Calculations with rev-vdW-DF2, run in VASP 6.6.1, were set up to find the biaxial strain in its plane at which the mean nearest-neighbour distance of GeSb2Se4 (single layer) reached 2.804 Å, give or take 0.002 Å. Only a fixed set of settings was available for the simulations: 0, +1.2, +2.4 and +4.8 %.

At 0 %, the starting point, the result was 2.784 Å. With the current value too low, the search drew on a basic fact: stretching a crystal usually moves its atoms apart. Following it, the next run was made at +1.2 % and gave 2.793 Å. A linear estimate from the last two runs put the target near +2.7 %, so the run was made at +2.4 %, the closest setting available. It gave 2.805 Å. The search stopped at +2.4 %, where the value of 2.805 Å met the target. It had taken three runs.

The table below lists every run described above, in the order in which it was made.

| strain (%) | mean nearest-neighbour distance (Å) |
|---|---|
| 0 | 2.784 |
| 1.2 | 2.793 |
| 2.4 | 2.805 |